### Choice of biaxial strain in its plane for a target film height of Sb2TeSe2 (single layer)

The film height of Sb2TeSe2 (single layer) should reach 6.792 Å, within 0.020 Å. The biaxial strain in its plane needed for this is found by PBE calculations in VASP. Runs can be made at -1.5, 0, +1.5 and +3 % and at no other settings.

The run at 0 % comes first and gives 6.995 Å. This lies above the target. To find the direction, a second run is made at -1.5 %, which gives 7.100 Å. A straight line through the last two runs reaches the target at about +2.9 %. The nearest available setting, +3 %, gives 6.785 Å. This is within tolerance of the target, 6.792 Å, and the search ends after three runs.